## The minimum direct gap of crystals of four elements: locating a match

Which of 10 crystals of four elements has a minimum direct gap of 3.2 eV, within 0.1 eV? We calculate the minimum direct gap one candidate at a time with HSE06 in VASP.

Earlier calculations supply the mean nearest-neighbour distance for all candidates. We list them in the table below.

```
candidate	mean nearest-neighbour distance (Å)
Al2Ga4As3P3 (P3m1)	2.396
ZnAlAsSe (R3m)	2.439
Li6PClO5 (F-43m)	1.846
Al4Sb2AsP (Cm)	2.470
MgZn2BeTe4 (P3m1)	2.598
SrNbNO2 (P4mm)	2.040
CaAlAsO (P6_3mc)	2.077
Mg4CdSe3S2 (I-4m2)	2.517
ZnSnPbSe3 (P3m1)	2.664
SrZnAsF (P4/nmm)	2.531
```

Earlier results for crystals of four elements show that those with a larger mean nearest-neighbour distance mostly have a smaller minimum direct gap. We use this to guide the choice. The first candidate is Mg4CdSe3S2, and its minimum direct gap comes out as 3.0 eV. The value lies below the target, so the next candidate has a smaller mean nearest-neighbour distance: Al4Sb2AsP at 2.470 Å, giving 1.7 eV. With Al4Sb2AsP, the value moves the wrong way, which shows that the mean nearest-neighbour distance is not the only factor. We keep searching. We need a smaller mean nearest-neighbour distance and take CaAlAsO, with 2.077 Å. It returns 3.2 eV. This meets the target 3.2 eV, so this crystal is the one we look for. The search ends after three runs.